Question: at which pressure does the lattice parameter c of ZrH2 (I4/mmm) reach 4.2111 Å, within 0.0200 Å? Calculations with PBE in VASP answer it. Runs are available only at 0, 4, 8 and 16 GPa.

Starting at 4 GPa gives 4.3341 Å.

The value is too high, and pressure usually shortens the lattice parameters. So 8 GPa comes next. It gives 4.2720 Å.

Right direction, but not far enough. So the next run is at 16 GPa. Result: 4.1640 Å.

No setting meets the target. The target of 4.2111 Å lies between the results for 8 GPa and 16 GPa, but neither is within the tolerance. The closest is 16 GPa, with 4.1640 Å. A straight line between the two results reaches 4.2111 Å at about 12.5 GPa.